**Matching a chosen shear modulus within a set of crystals that contain tantalum**

The question here is which of 9 crystals that contain tantalum has a shear modulus of 30.81 GPa, within 2.00 GPa. We calculate the shear modulus one candidate at a time, with SevenNet-0 in SevenNet.

Earlier calculations give the mean nearest-neighbour distance of all candidates, collected in the following table.

| candidate | mean nearest-neighbour distance (Å) |
|---|---|
| Sc2TaNbAgAu (Cm) | 2.9365 |
| HfTi2TaO8 (C2/m) | 2.0086 |
| TiTaCo3Ru3 (P-4m2) | 2.6282 |
| TaWMoP3 (R3) | 2.4689 |
| ZrTaSiC (R3m) | 2.3573 |
| Ba3Hf2TaO9 (P4/mmm) | 2.2567 |
| Sc2Ta2AgAu (Cm) | 2.9349 |
| Ba3TaSn2O9 (P4/mmm) | 2.2429 |
| TiTaSiGe (Pm) | 2.5464 |

Earlier results for crystals that contain tantalum show that those with a larger mean nearest-neighbour distance mostly have a lower shear modulus. This guides which candidate to try next.

First up is Ba3TaSn2O9. The calculation gives a shear modulus of 74.84 GPa. Above target. Going to a larger mean nearest-neighbour distance, we calculate Sc2Ta2AgAu (2.9349 Å) and get 29.78 GPa. Sc2Ta2AgAu comes out at 29.78 GPa, close enough to 30.81 GPa. That completes the search in two runs.